Calculations with PBEsol in VASP were made to find at which share of Se replaced by S the lattice parameter c of CdSe (wurtzite) would come to 6.9479 Å, with a tolerance of 0.0200 Å. Only the settings 0, 25, 50, 75 and 100 % were open to calculation.

At 50 %, the first calculation yielded 6.8744 Å. The value was too low. Since one run alone did not indicate the direction, a second one followed at 100 %, giving 6.7211 Å. By a linear estimate through the last two points, the target lay at about 26 %. At 25 %, the nearest setting that could be used, the result was 6.9543 Å. The result was therefore close enough to the target of 6.9479 Å, and no further runs were made.